At which biaxial strain in the (110) plane does the in-plane stress of C (Ia-3) come to 21.22 GPa, within 2.00 GPa? The question is addressed by calculations with Tersoff, carried out in LAMMPS 22 Jul 2025. Because the runs were restricted to -2.4, -1.2, +1.2 and +2.4 %, intermediate settings are not considered here.

The first run, at −1.2 %, gives −12.75 GPa.

As the result is too low and more stretching needs more tensile stress, the search moves to +2.4 %. That run gives 21.99 GPa. In total two runs were needed, as this result falls within the tolerance.